Which thickness of a film with (001) faces gives ZrGe (rock salt) a density of states near the Fermi level of 0.207 states/eV per atom, within 0.002 states/eV per atom? Each run is an LDA calculation in FLEUR. Before the calculations, each structure was relaxed using PBEsol. Only the settings 5.4, 10.8, 16.2 and 21.6 Å are open for runs.

Starting at 5.4 Å, the result is 0.422 states/eV per atom.

With the first run at one end of the range and its value too high, there is only one direction left to search. 10.8 Å comes next and yields 0.231 states/eV per atom.

The last step moved toward the target but fell short, so 16.2 Å is next. It gives 0.212 states/eV per atom.

Not far enough yet. 21.6 Å, further on, yields 0.208 states/eV per atom.

This is within the tolerance, so the search ends.

The table gives every run in the order it was carried out.

| thickness (Å) | DOS within 0.2 eV of the Fermi level (states/eV per atom) |
|---|---|
| 5.4 | 0.422 |
| 10.8 | 0.231 |
| 16.2 | 0.212 |
| 21.6 | 0.208 |